At which strain along [1-100] under uniaxial stress does the minimum direct gap of AlGa4In3Se8 (P3m1) reach 0.72 eV, within 0.01 eV? PBE+D3(BJ) calculations in GPAW answer this. Only -1, 0, +1 and +2 % are available as settings for the runs.

A first run at 0 % returns 0.64 eV.

This falls short of the target, and one point cannot tell the direction. A second run at +1 % gives 0.56 eV.

The linear estimate from the last two runs points to about −1.0 %. We run at −1 %, the closest available setting, and obtain 0.72 eV.

This matches the target 0.72 eV within the tolerance, so no further run is needed. The search uses three runs.